Objective: identify which of 11 crystals that contain arsenic has a Grüneisen parameter of 1.602, within 0.040. The Grüneisen parameter is calculated for one candidate at a time with PBEsol in VASP. The candidates and their formation energy, as obtained in earlier calculations:

| candidate | formation energy (eV/atom) |
|---|---|
| Ca6AsP2I3 (C2/m) | −1.5050 |
| Pd3PtAs8 (R-3) | −0.4075 |
| B2AsN (P-4m2) | 0.0065 |
| Ta2AsP (Pc) | −0.7898 |
| Ga2BSbAs2 (I-4m2) | 0.0846 |
| Ba2AsCl (R-3m) | −1.7300 |
| CaBe2As2 (P-3m1) | −0.6305 |
| Ba2Mg4BiAs3 (Cm) | −0.8562 |
| K4CdAsP (R3m) | −0.3607 |
| Y4As3P (Pm-3m) | −1.6035 |
| In2AsP (P-4m2) | −0.1931 |

In earlier results for crystals that contain arsenic, crystals with a higher formation energy mostly had a smaller Grüneisen parameter, and this is used to direct the search.

Starting with In2AsP, the calculation yields a Grüneisen parameter of 0.609.

The value is too low. Ba2AsCl, with its lower formation energy of −1.7300 eV/atom, is calculated next and yields 1.572.

The value lies within the tolerance around the target of 1.602, so this crystal is the one sought.